**Crystals with the Heusler structure: search for a crystal with the required lattice parameter a**

Among 11 crystals with the Heusler structure, a crystal with a lattice parameter a of 6.5906 Å (tolerance 0.0500 Å) was sought. Each candidate was calculated in turn with MACE-MPA-0 in MACE 0.3.16. The candidates and their known mean atomic mass were as follows.

```
candidate,mean atomic mass (u)
Lu2MgAl,100.31
Zn2AuPd,108.54
ScAlAg2,71.92
MnPd2Sb,97.38
Lu2MgIn,122.27
Cd2RhW,127.89
LiAg2Ge,73.83
AlCu2Ag,65.49
FeRu2Sn,94.17
HfV2Si,77.11
VAlNi2,48.83
```

The candidates were ordered using a trend found in earlier results for crystals with the Heusler structure: those with a higher mean atomic mass mostly had a larger lattice parameter a.

Run one was done for LiAg2Ge and gave 6.4166 Å. Since the value fell short of the target, HfV2Si was chosen for its higher mean atomic mass of 77.11 u. The result was 6.2006 Å. The result for HfV2Si moved away from the target, contrary to the rule of thumb, so the mean atomic mass was not all that counted. The search continued. With the result too low, the search moved to a higher mean atomic mass: MnPd2Sb (97.38 u), which gave 6.4773 Å. A straight-line estimate through the two latest results pointed to a mean atomic mass near 105.68 u. Among the candidates left, Zn2AuPd (108.54 u) was closest. Its result was 6.2508 Å. With Zn2AuPd, the value moved away from the target even though the mean atomic mass suggested otherwise. The search continued with this in mind. With the result too low, the search moved to a higher mean atomic mass: Cd2RhW (127.89 u), which gave 6.5492 Å. The result met the target of 6.5906 Å within the tolerance, so this was the crystal being sought.